**ScZnGaO4 (R3m): the strain along [11-20] under uniaxial stress needed for a wanted minimum direct gap**

The aim is to find the strain along [11-20] under uniaxial stress at which ScZnGaO4 (R3m) has a minimum direct gap of 2.26 eV, to within 0.01 eV. I use PBE in CP2K. Available settings: -4.5, -3, -1.5 and 0 %. Calculations at other settings are not possible.

My first run is at -1.5 %. It gives 2.20 eV. The value is below the target. To find the direction, I run a second point at -4.5 %, which gives 2.10 eV. The linear estimate from the last two runs is about +0.3 %. I run the closest setting, 0 %, and get 2.25 eV. This meets the target within the tolerance, which ends the search after three runs.

I summarise all of these runs in the following table, in the order made.

| strain (%) | minimum direct gap (eV) |
|---|---|
| -1.5 | 2.20 |
| -4.5 | 2.10 |
| 0 | 2.25 |